Matching a surface energy within films with (11-20) faces

This search goes through 11 films with (11-20) faces until one reaches a surface energy of 1.722 J/m² within 0.060 J/m². Calculations use LDA in VASP, one candidate at a time.

Previous calculations provide the mean nearest-neighbour distance of every candidate, as listed below.

| candidate | crystal structure | film | mean nearest-neighbour distance (Å) |
|---|---|---|---|
| SnPbSb2(11-20) | R3m | 4.1 Å | 2.99 |
| MgZn2CdO4(11-20) | P3m1 | 8.2 Å | 1.93 |
| InAlSb2(11-20) | R3m | 8.9 Å | 2.68 |
| CdHgTeS(11-20) | P3m1 | 8.7 Å | 2.54 |
| InGaZnO4(11-20) | R3m | 8.2 Å | 1.93 |
| GaInTe2(11-20) | R-3m | 8.3 Å | 2.77 |
| AlInO3(11-20) | R3c | 5.1 Å | 1.90 |
| MgTiB4(11-20) | P6/mmm | 6.0 Å | 1.89 |
| YAgSe2(11-20) | P3m1 | 4.1 Å | 2.58 |
| CdHgTeSe(11-20) | P3m1 | 4.4 Å | 2.59 |
| Al3NiPd(11-20) | P3m1 | 4.1 Å | 2.44 |

Earlier results for films with (11-20) faces show that those with a larger mean nearest-neighbour distance mostly have a lower surface energy. This guides the choice of the next candidate. For SnPbSb2(11-20), the first candidate, the calculated surface energy is 0.394 J/m². Below the target, so the search turns to a smaller mean nearest-neighbour distance. Al3NiPd(11-20), at 2.44 Å, yields 1.747 J/m². This is the crystal the search was looking for.